We look for the thickness of a film with (11-20) faces at which Cd4Te2SeS (R3m) has an electron affinity of 3.6 eV. A difference of 0.1 eV is allowed. The runs use PBEsol in Quantum ESPRESSO 7.5. The choice is limited to 4.4, 6.6, 8.8 and 11 Å. A run at a setting in between is not possible.

We begin with 8.8 Å and obtain 4.1 eV.

This lies above the target. A second run at 6.6 Å shows the direction. It gives 4.0 eV.

We moved the right way but not far enough. At 4.4 Å we get 3.6 eV.

It is within the tolerance. So three runs were enough to reach the target.